**Control of the change in volume per atom of AgCl (rock salt) through the pressure**

I searched for the pressure at which the calculated change in volume per atom of AgCl (rock salt) equals -0.73 % within 0.10 %. All runs used GFN1-xTB in tblite. I could run the calculations only at the following settings: 0.5, 1, 1.5 and 2 GPa.

The first run, at 1 GPa, gave -1.50 %. As the result was below the target and its direction of change was not yet known, I tried 0.5 GPa next and obtained -0.77 %. This meets the target: at 0.5 GPa, the value is -0.77 %. The search took two runs.